# WMoSi2Ge2 (Amm2): solving for the biaxial strain in the (001) plane at a wanted volume per atom

Question: at what biaxial strain in the (001) plane does the volume per atom of WMoSi2Ge2 (Amm2) reach 14.25 Å³, within 0.02 Å³? I answered this with PET-MAD-S 1.6 calculations in UPET 0.3.1. The setting can only take the values -0.5, 0, +0.5 and +1 %.

A first run at 0 % yields 14.14 Å³. Current result: too low. Stretching a crystal usually gives it more volume, so the correction points one way, and +0.5 % is the next run. It gives 14.26 Å³.

This meets the target within the tolerance. Total: two runs. The exact value 14.25 Å³ lies at about +0.458 %, by interpolation between runs.